The aim is to find, among 8 crystals of space group R-3m, one with a minimum direct gap of 2.35 eV to within 0.04 eV. Each candidate is calculated in turn with LDA (VWN) in FLEUR. Before these calculations, all structures were relaxed with a different method, r2SCAN.

For every candidate, the mean atomic mass is known beforehand and given below.

| candidate | mean atomic mass (u) |
|---|---|
| NaRhO2 | 39.5 |
| GaAgO2 | 52.4 |
| BAs | 42.9 |
| LaZnPO | 62.8 |
| Sc4InN5 | 36.5 |
| InAgO2 | 63.7 |
| Y6ScGaN8 | 47.5 |
| BP | 20.9 |

In earlier results for crystals of space group R-3m, the mean atomic mass and the minimum direct gap mostly moved in opposite directions, with a higher mean atomic mass matching a smaller minimum direct gap. This informs which candidate comes next.

1. First, GaAgO2: the result is 1.77 eV.
2. To raise the value, the next candidate has a lower mean atomic mass. This is NaRhO2 at 39.5 u, giving 1.25 eV.
3. The result for NaRhO2 moved away from the target, against the rule of thumb, so the mean atomic mass is not all that counts. The search continues. Since the value is below the target, we turn to BP, with a lower mean atomic mass of 20.9 u. It returns 2.37 eV.

That meets the target of 2.35 eV within the tolerance. The search ends here, after three runs.